### Pt (fcc): setting the density through the choice of strain along [110] under uniaxial stress

The question is at which strain along [110] under uniaxial stress the density of Pt (fcc) reaches 21.721 g/cm³, within 0.007 g/cm³. I approached it with PBEsol calculations in ABINIT. Calculations can only be run at the following settings: -2.4, -1.6, -0.8 and 0 %.

At 0 %, the calculation gives 21.584 g/cm³. Because stretching a crystal usually lowers its density, and the current value is too low, the appropriate next step is −0.8 %. The run there gives 21.624 g/cm³. A straight line through the last two runs reaches the target at about −2.74 %. The nearest available setting is −2.4 %, which gave 21.722 g/cm³. This meets the target within the tolerance. The search is complete after three runs.